I wanted to find which of 12 crystals of space group P3m1 that contain nitrogen has a band gap of 2.594 eV, within 0.200 eV, calculating the band gap for one candidate at a time with LAK in VASP.

The mean nearest-neighbour distance of each candidate is known from earlier calculations and is listed below.

| candidate | mean nearest-neighbour distance (Å) |
|---|---|
| Al3BN4 | 1.7651 |
| Al6SbAs3N2 | 2.2071 |
| Al2InN3 | 1.9255 |
| AlWCN | 1.9653 |
| HfMo2CN2 | 2.1892 |
| ScIn3N4 | 2.1623 |
| GaB2PN2 | 1.6617 |
| InB2PN2 | 1.6786 |
| HfTi4VN6 | 2.1449 |
| GaBN2 | 1.6632 |
| Ga2AsN | 2.1229 |
| CdSiSbN | 2.0924 |

To choose among the candidates, I rely on earlier results for crystals of space group P3m1 that contain nitrogen, which show that those with a larger mean nearest-neighbour distance mostly have a smaller band gap.

1. My first calculation was for HfMo2CN2. It gave 0.000 eV.
2. To bring the value up, I picked Al2InN3, with a smaller mean nearest-neighbour distance (1.9255 Å), and got 1.841 eV.
3. By a linear estimate from the last two results, the target corresponds to a mean nearest-neighbour distance near 1.8176 Å. The closest candidate left is Al3BN4, at 1.7651 Å. It gave 5.104 eV.

After three runs, I am ending the search without a match. Based on the results so far and the rule guiding the search, the crystal I am looking for should have a mean nearest-neighbour distance between 1.7651 Å and 1.9255 Å, but none of the untried candidates falls in that range. The closest result was that of Al2InN3, with 1.841 eV.